ZnS (P6_3mc): finding the strain along [0001] under uniaxial stress that gives a chosen transverse strain

Which strain along [0001] under uniaxial stress brings the transverse strain of ZnS (P6_3mc) to -0.283 %, within 0.050 %? Calculations with Stillinger-Weber, carried out in LAMMPS, settle this. Only the settings -1.5, -0.75, +0.75 and +1.5 % can be computed.

The first run, at +1.5 %, gives -0.512 %. At this stage the value is too low. Because a crystal that is stretched in one direction usually shrinks across it, the search moves to -0.75 %. The result is 0.284 %.

A straight line through the last two runs reaches the target at about +0.85 %. The nearest available setting is +0.75 %, and it gives -0.283 %. This meets the target of -0.283 % within the tolerance. The search stops after three runs.